Using LDA in CP2K, the electron affinity is calculated for candidates from 9 films that contain chlorine in turn until one lies within 0.1 eV of 4.8 eV. Geometries come from a prior relaxation with PBEsol. The following values of the band gap come from earlier calculations on the candidates.

```
candidate           crystal structure                               film  band gap (eV)
Ag5Br2Cl3(100)                   Immm                              7.8 Å          0.787
Al2Ga2AsP2Cl3(100)                  –            10 Å, As at the surface          1.216
Al2Ga2SbP2Cl3(100)                  –            10 Å, Sb at the surface          1.225
KTlCl2(10-10)                   P-3m1                             11.2 Å          3.439
Al2Ga2P3Cl3(100)                    –             10 Å, P at the surface          1.196
Ca2SbCl(11-20)                   P3m1                              9.2 Å          1.172
K3Na2Cl5(010)                    Immm                              6.1 Å          4.824
Si3SnCl(100)                        –  13 Å, H-capped, Cl at the surface          0.780
NaAgCl2(110)                   P4/mmm                             11.0 Å          1.130
```

The candidates are films that contain chlorine. For such films that contain chlorine, earlier results link a larger band gap with a smaller electron affinity in most cases. The choice relies on this link.

The first candidate is Ca2SbCl(11-20), with an electron affinity of 3.1 eV. To bring the value up, Si3SnCl(100) is calculated next, with a smaller band gap of 0.780 eV. It yields 5.2 eV. On a linear estimate, the target corresponds to a band gap of about 0.855 eV. Among the candidates not yet tried, Ag5Br2Cl3(100) is closest with 0.787 eV. Its result is 5.1 eV. To bring the value down, NaAgCl2(110) is calculated next, with a larger band gap of 1.130 eV. It yields 4.2 eV. No remaining candidate has a band gap between 0.787 eV and 1.130 eV, which is where the results and the search rule place the wanted crystal. The search therefore ends without a match after four runs. Of the crystals computed, Ag5Br2Cl3(100) came closest, with 5.1 eV.